For BaTiO3 (cubic perovskite), we vary the share of Ti replaced by Ta and calculate the mean nearest-neighbour distance with HSE06 in the unnamed plane-wave code until it meets 2.162 Å, within 0.003 Å. Our setup supports runs at 0, 33.3, 66.7 and 100 % only.

The first run, at 0 %, gives 2.153 Å. Because the first run already sits at an extreme setting and its value is too low, the search can only move in one direction. The next run takes 66.7 % and yields 2.181 Å. From a linear estimate on the last two points, the target lies at about 21 %. The run at the nearest setting, 33.3 %, gives 2.161 Å. That is within the tolerance, which ends the search after three runs.